Calculations with HSE06@PBE, performed in GPAW 26.7.0, are used to find the pressure at which Hf3SiO8 (P2/m) has a band gap of 5.08 eV, allowing a deviation of 0.01 eV. Before these calculations, the structures had been relaxed with PBEsol. Calculations are available only at the settings 0, 4, 8 and 12 GPa.

Starting at 0 GPa, the calculation produces 4.88 eV. The result of the first run, made at an end of the range, is too low. Only settings on one side are left, and 8 GPa comes next, giving 4.99 eV.

A straight line through the last two runs reaches the target at about 14.5 GPa. The nearest available setting is 12 GPa, which gives 5.08 eV. This is close enough to the target of 5.08 eV, and the search stops.